A wanted band gap among crystals that contain strontium

Question: which of 14 crystals that contain strontium reaches a band gap of 0.8 eV, within 0.2 eV? I answer it one calculation at a time, with PBEsol in VASP. Known formation energies of the candidates, from earlier calculations:

```
candidate            formation energy (eV/atom)
Sr4Al6O13 (I-43m)                        -3.077
Sr2TaGaN4 (P4mm)                         -0.962
SrO (P4/nmm)                             -2.561
Sr2MgMoO6 (I4/m)                         -2.774
Sr2YInSe5 (Cmc2_1)                       -1.606
SrCaHfSnO6 (F-43m)                       -2.853
Sr2VCoO6 (P4/mmm)                        -2.419
Sr2NbSnO6 (P4/mmm)                       -2.609
SrMgTi2O6 (I-42m)                        -3.061
Ba3Sr3Ge2S2 (P-4m2)                      -0.855
SrCd2Si2 (P-3m1)                         -0.026
SrCl2 (Pnnm)                             -2.497
BaSrSn2Se6 (Imm2)                        -0.918
Sr2ScBiO6 (R-3)                          -2.543
```

For crystals that contain strontium, I know from earlier results that the band gap is mostly smaller when the formation energy is higher. I pick candidates accordingly.

I start with Sr2YInSe5. Its band gap comes out at 1.3 eV. That is above the target. Next is BaSrSn2Se6, with a higher formation energy of -0.918 eV/atom. Result: 0.0 eV. That is below the target. Next is Sr2TaGaN4, with a lower formation energy of -0.962 eV/atom. Result: 0.8 eV. This crystal meets the target. Done after three runs.